Question: at which share of P replaced by Te does the lattice parameter c of Au2P3 (C2/m) reach 4.6606 Å, within 0.0100 Å? The answer is obtained from PET-OMat-S+D3(BJ) calculations in UPET. Calculations are available only at 0, 5.56, 8.33 and 16.67 %.

An initial calculation at 16.67 % gives 4.9530 Å. The value from the first run, taken at the outermost setting, was too high. This left one side of the range open, and 8.33 % was tried next, with the result 4.7728 Å. The straight line through the previous two results meets the target at roughly 3.1 %, so the next run is at 5.56 %, the closest setting available. It gives 4.7176 Å. The value moved toward the target without reaching it, so the setting is taken further, to 0 %. Result: 4.6607 Å. This meets the target within the tolerance. No further runs were made.